This part of the data set asks at which biaxial strain in the (100) plane the mean nearest-neighbour distance of Zn3CdO4 (Cm) reaches 1.9835 Å, within 0.0010 Å. The answer comes from calculations with PBEsol in VASP 6.6.1. The data set contains runs for -2, -1, 0, +1 and +2 %, and for no other settings.

The first run, at +2 %, gives 2.0026 Å. So far the value is too high. It is known that stretching a crystal usually moves its atoms apart. This points to 0 % as the next setting, and the run there gives 1.9925 Å.

A linear estimate from the last two runs gives about -1.8 %. The next run is therefore at -2 %, the nearest available setting, and the result is 1.9830 Å. That lies close enough to the target of 1.9835 Å, so no further runs are needed.